This section follows a search for the pressure that gives AlB5N6 (P-62m) a lattice parameter c of 6.3048 Å, within 0.0100 Å, the lattice parameter c being calculated with PET-OMat-S+D3(BJ) in UPET. Runs are possible at no settings other than 0, 0.5, 1 and 1.5 GPa, so the question can be answered only to within the spacing of this set.

The first run, at 0 GPa, gives 6.3683 Å. It is known that pressure usually shortens the lattice parameters. With the current value too high, this fixes the side on which the search must continue, and the run with 0.5 GPa returned 6.3056 Å. This lies within the tolerance, and the search ends here.